Search for a target elastic constant C44 among crystals of space group R-3c

Calculations with MACE-MPA-0 in MACE are used to find, among 11 crystals of space group R-3c, one whose elastic constant C44 equals 25 GPa within 2 GPa. One candidate is calculated at a time.

For reference, the mean nearest-neighbour distances of the candidates, taken from earlier calculations, are as follows.

```
candidate  mean nearest-neighbour distance (Å)
Al5Ni                                   2.7247
In2S3                                   2.5781
Cu5Mo                                   2.5715
GaBO3                                   1.5144
YTiO3                                   2.0689
HgGeO3                                  2.0309
Al2O3                                   1.8726
AlGaSe3                                 2.4272
ScTiO3                                  2.0247
CuBiO3                                  1.9433
LuYO3                                   2.1823
```

In earlier results for crystals of space group R-3c, the elastic constant C44 was mostly lower when the mean nearest-neighbour distance was larger. This tendency is used to select among the candidates.

The first calculation, for GaBO3, yields 74 GPa. To bring the result down, a crystal with a larger mean nearest-neighbour distance is chosen, namely YTiO3 at 2.0689 Å, and it yields 71 GPa. As the result exceeds the target, the next candidate should have a larger mean nearest-neighbour distance. Cu5Mo, with 2.5715 Å, yields 36 GPa. The value is above the target. Next comes a crystal with a larger mean nearest-neighbour distance: Al5Ni, at 2.7247 Å. Its result is 16 GPa. The straight line through the two most recent results reaches the target at a mean nearest-neighbour distance of about 2.6558 Å. In2S3, whose mean nearest-neighbour distance of 2.5781 Å is nearest, yields 18 GPa. The search closes here without a result. According to the results collected and the rule used to guide the search, a crystal meeting the aim would have a mean nearest-neighbour distance from 2.5715 Å to 2.5781 Å, and no untried candidate lies in this range. The closest approach, 18 GPa, belongs to In2S3.